**A target change in volume per atom among point defects in crystals that contain tungsten**

Among 15 point defects in crystals that contain tungsten, the aim is one with a change in volume per atom of -0.40 %, give or take 0.10 %. The change in volume per atom is calculated with r2SCAN+D3(BJ) in VASP for one candidate after another. Previous calculations supply the distance to the site's neighbours for all of the candidates, collected here.

```json
[
  {"candidate": "WS2", "crystal structure": "P6_3/mmc", "defect": "Ta-doped, cell of 24 atoms", "mean distance to neighbours (Å)": 2.432},
  {"candidate": "WSe2", "crystal structure": "P6_3/mmc", "defect": "Rh-doped, cell of 24 atoms", "mean distance to neighbours (Å)": 2.559},
  {"candidate": "W2Se3S", "crystal structure": "P-6m2", "defect": "Te-doped, cell of 36 atoms", "mean distance to neighbours (Å)": 2.698},
  {"candidate": "WMoS4", "crystal structure": "P-6m2", "defect": "25% Cl", "mean distance to neighbours (Å)": 2.563},
  {"candidate": "HfWTe2Se2", "crystal structure": "P-6m2", "defect": "As-doped, cell of 24 atoms", "mean distance to neighbours (Å)": 2.592},
  {"candidate": "W2Te2SeS", "crystal structure": "P3m1", "defect": "Cl-doped, cell of 24 atoms", "mean distance to neighbours (Å)": 2.558},
  {"candidate": "Ta2W2TeSe7", "crystal structure": "Cm", "defect": "Cl-doped, cell of 24 atoms", "mean distance to neighbours (Å)": 2.535},
  {"candidate": "W3MoS8", "crystal structure": "Pmm2", "defect": "6.25% P", "mean distance to neighbours (Å)": 2.407},
  {"candidate": "VWTe2S2", "crystal structure": "P-6m2", "defect": "Sb-doped, cell of 24 atoms", "mean distance to neighbours (Å)": 2.600},
  {"candidate": "NbWSe3S", "crystal structure": "P3m1", "defect": "8.33% Bi", "mean distance to neighbours (Å)": 2.913},
  {"candidate": "NbWSe2S2", "crystal structure": "P-6m2", "defect": "Sb-doped, cell of 24 atoms", "mean distance to neighbours (Å)": 2.886},
  {"candidate": "W3MoTe2Se6", "crystal structure": "Pmm2", "defect": "Sb-doped, cell of 24 atoms", "mean distance to neighbours (Å)": 2.753},
  {"candidate": "W2TeSeS2", "crystal structure": "P3m1", "defect": "Mo-doped, cell of 24 atoms", "mean distance to neighbours (Å)": 2.557},
  {"candidate": "TaNbW2Se8", "crystal structure": "Pmm2", "defect": "As-doped, cell of 24 atoms", "mean distance to neighbours (Å)": 2.554},
  {"candidate": "TaWSe2S2", "crystal structure": "P-6m2", "defect": "Bi-doped, cell of 24 atoms", "mean distance to neighbours (Å)": 2.916}
]
```

Previous results offer a hint for point defects in crystals that contain tungsten: where the distance to the site's neighbours is larger, the change in volume per atom is mostly larger too. Starting with Sb-doped NbWSe2S2, the calculation gives 2.40 %. Above the target, then. Next in line is Mo-doped W2TeSeS2, chosen for its smaller distance to the site's neighbours of 2.557 Å, and it gives -0.03 %. Joining the last two results with a straight line points to a distance to the site's neighbours of roughly 2.507 Å. That makes Cl-doped Ta2W2TeSe7, with 2.535 Å, the next choice. It returns -0.90 %. Since the value is below the target, As-doped TaNbW2Se8 follows, its distance to the site's neighbours of 2.554 Å being larger. It returns -0.12 %. In the end, no crystal turned up. Between 2.535 Å and 2.554 Å is where the distance to the site's neighbours of the sought crystal ought to fall, according to both the rule behind the search and the values obtained so far, but every candidate not yet tried lies outside that band. The best near miss was As-doped TaNbW2Se8, at -0.12 %.